For SiSn (Pmma), the biaxial strain in the (100) plane that gives a volume per atom of 26.2 Å³, within 0.1 Å³, is sought with PET-MAD-S 1.6 calculations in UPET 0.3.1. Runs can be made at -3.6, -2.4, -1.2 and 0 % and at no other settings.

At 0 %, the result is 27.0 Å³.

The current value is too high. As stretching a crystal usually gives it more volume, the search steps to -2.4 % and obtains 26.2 Å³. That is close enough to 26.2 Å³, within tolerance, so no further run is made.